Using MACE-MPA-0+D3(BJ) in MACE, runs at several settings of the biaxial strain in the (001) plane are made until the volume per atom of LiNbO3 (Pna2_1) lies within 0.030 Å³ of 10.749 Å³. Calculations are available only at -1.2, 0, +1.2 and +2.4 %.

A first calculation at +2.4 % gives 11.163 Å³. Given that stretching a crystal usually gives it more volume and that the present value is too high, the next run uses +1.2 %. Its result is 10.964 Å³.

A linear estimate from the last two runs places the target near -0.1 %. The closest setting that can be run is 0 %, and it gives 10.769 Å³. This meets the target of 10.749 Å³ within the tolerance, and no further runs are needed.

The following table collects every run described above, ordered as they were carried out.

| strain (%) | volume per atom (Å³) |
|---|---|
| 2.4 | 11.163 |
| 1.2 | 10.964 |
| 0 | 10.769 |